For Hf2Ti2CrC5 (R-3m), the biaxial strain in the (0001) plane is sought at which the volume per atom comes to 10.95 Å³, within 0.03 Å³. Each run is a calculation with PET-OMat-S in UPET. The set of settings at which calculations were possible is limited to -2, -1, 0, +1 and +2 %.

The search begins at 0 %, where the value obtained is 10.81 Å³. Given that the present result is too low, and given that stretching a crystal usually gives it more volume, the appropriate next setting is +2 %. It gives 11.10 Å³. On a linear estimate from the last two points, the target should be reached at roughly +1.0 %. At +1 %, the nearest setting available, the calculation gives 10.95 Å³. With this result inside the tolerance, the search is complete after three runs.